This section describes a search for the biaxial strain in the (010) plane that brings the Fermi velocity of Fe2NiPt (Pmm2) to 3.021 ×10⁵ m/s, with a tolerance of 0.010 ×10⁵ m/s. All runs use PBEsol in VASP 6.6.1. Calculations can be performed only at -1.5, -1, -0.5 and 0 %.

At 0 %, a value of 2.938 ×10⁵ m/s is obtained in the first run.

Because the first run was placed at the end of the available range and its value was too low, the search is restricted to the settings on one side. The next run uses -1 %, and 3.039 ×10⁵ m/s is obtained.

The target lies between the results at -1 % and 0 %, so the next run is made at -0.5 %, between these two settings. It gives 2.989 ×10⁵ m/s.

The search is closed without a setting that meets the tolerance. For -1 % and -0.5 %, neighbouring settings, the results enclose the target of 3.021 ×10⁵ m/s, but both miss it by more than allowed. -1 % gives the closer result, 3.039 ×10⁵ m/s. From a linear fit through the two results, about -0.82 % is estimated for the target.